This section searches for the biaxial strain in the (001) plane at which SrZrO3 (Pnma) has a density of 5.31 g/cm³, within 0.01 g/cm³. The runs use SevenNet-l3i5+D3(BJ) in SevenNet. No values are stored for settings other than 0, +0.75, +1.5 and +2.25 %.

Starting at 0 % gives a value of 5.35 g/cm³. It is known that stretching a crystal usually lowers its density. With the current value too high, the next setting is +1.5 %, and it gives 5.26 g/cm³. Following a straight line through the last two points, the target should be reached near +0.67 %. At +0.75 %, the closest available setting, the result is 5.31 g/cm³. The run at +0.75 % meets the target with 5.31 g/cm³. In total, three runs were needed.